### Determination of the biaxial strain in the (0001) plane at which Ba2TaBiO6 (R-3) attains a given mean nearest-neighbour distance

The mean nearest-neighbour distance of Ba2TaBiO6 (R-3) is to be brought to 2.186 Å, with a tolerance of 0.002 Å, by varying the biaxial strain in the (0001) plane. All values are obtained from PBE calculations in VASP. Calculations can be carried out at the following settings only: -3, -2, -1 and 0 %.

At 0 %, the calculation yields 2.198 Å. It is known that stretching a crystal usually moves its atoms apart. With the current value too high, the setting is therefore moved to -1 %, and 2.189 Å is obtained. Since the last step did not go far enough, -2 % is tried next, in the same direction. The result is 2.181 Å. No setting meets the tolerance. The neighbouring settings -2 % and -1 % give results on either side of 2.186 Å, and the nearer of them, from -1 %, is 2.189 Å. Linear interpolation between the two places the target at about -1.4 %.